Task: among 11 crystals that contain rhodium, find one with a density of 5.53 g/cm³, within 0.20 g/cm³. The density is calculated one candidate at a time with PBE in VASP.

Each candidate comes with a known mean atomic mass, as follows:

| candidate | structure | mean atomic mass (u) |
|---|---|---|
| KRh | Cmmm | 71.00 |
| NaRh | WC type | 62.95 |
| RhN | zinc blende | 58.46 |
| CsRh2 | cubic Laves | 112.91 |
| YRh4Ru2 | I4/mmm | 100.38 |
| AgRh4 | Im-3m | 103.90 |
| AlRh2 | P6/mmm | 77.60 |
| RhOs2 | cubic Laves | 161.12 |
| Al3Rh2 | P4mm | 57.35 |
| RhSi | Pnma | 65.50 |
| Rh3Mo4 | Pm-3m | 98.93 |

For crystals that contain rhodium, a higher mean atomic mass has mostly come with a higher density in earlier results, and the choice uses this.

NaRh comes first, with a density of 6.32 g/cm³.

Too high. A crystal with a lower mean atomic mass comes next: Al3Rh2, at 57.35 u. It gives 5.59 g/cm³.

With this result, the crystal sought is identified.